Goal: find, among 13 films with (100) faces, a crystal whose ionisation energy is 4.888 eV within 0.100 eV. Calculations use PBE in SIESTA 5.4.2, one candidate at a time. No relaxation was part of these runs. The structures had already been relaxed with LDA.

Band gaps for each candidate, from earlier calculations:

\begin{tabular}{lrrr}
\hline
candidate & crystal structure & film & band gap (eV) \\
\hline
CsPbBr3(100) & I4/mcm & 11.9 Å & 2.2 \\
HfTiO4(100) & P-42\_1m & 9.3 Å & 3.0 \\
SnPb4Se5(100) & I4/mmm & 8.5 Å & 0.8 \\
Mg3Zn2O5(100) & C2/m & 17.1 Å & 0.2 \\
Sc2InN3(100) & C2/m & 9.5 Å & 0.2 \\
K2NiAs2(100) & Cmcm & 6.4 Å & 0.5 \\
B3SbAs2(100) & Imm2 & 3.5 Å & 1.1 \\
In5SbAs2P2(100) & I-4m2 & 4.3 Å & 1.3 \\
Ti2Ni2SiGe(100) & Pmn2\_1 & 3.6 Å & 0.2 \\
LiAgS(100) & Cmcm & 6.8 Å & 2.1 \\
SiPbO4(100) & Pmn2\_1 & 6.0 Å & 0.4 \\
ZrTiO4(100) & P2\_1 & 14.5 Å & 2.5 \\
Ga2O3(100) & C2/m & 5.9 Å & 2.4 \\
\hline
\end{tabular}

Among films with (100) faces, a larger band gap has mostly gone with a higher ionisation energy in earlier results, so the choice is made with that in mind.

HfTiO4(100) is calculated first and gives 7.316 eV. With the value too high, In5SbAs2P2(100) comes next for its smaller band gap of 1.3 eV, and it gives 4.634 eV. Since this falls short, a candidate with a larger band gap is chosen: LiAgS(100) (2.1 eV), which returns 4.848 eV. That matches the target within tolerance, and the search ends with this crystal.